**Which strain along [010] under uniaxial stress gives Sc2InN3 (Immm) the required band gap**

We search for the strain along [010] under uniaxial stress that brings the band gap of Sc2InN3 (Immm) to 1.129 eV within 0.005 eV, using PBE in VASP 6.6.1. We can run calculations only at -3, -2, -1 and 0 %.

At 0 %, the first run yields 1.139 eV. The search opens at the extreme end of the range, and the result there is too high. That leaves settings on one side only. We run −2 % next and obtain 1.090 eV. With the target bracketed by −2 % and 0 %, the next setting is −1 %. It returns 1.127 eV. This is close enough to 1.129 eV to meet the tolerance, so no further runs follow.